Finding the strain along [0001] under uniaxial stress that gives HfS2 (CdI2 type) a chosen volume per atom

The task: find the strain along [0001] under uniaxial stress at which HfS2 (CdI2 type) has a volume per atom of 21.783 Å³, give or take 0.040 Å³. Calculations with r2SCAN+D3(BJ), run in VASP, will answer it. For this question, the allowed settings are -2, -1, 0, +1 and +2 %. A run at any other setting is not possible.

To begin, a run at 0 % yields 22.184 Å³.

So far the value is too high. Since stretching a crystal usually gives it more volume, the next setting should lie on the side this points to, so we try -2 %. It gives 21.785 Å³. Here the result matches the target of 21.783 Å³ within the tolerance, and the search ends.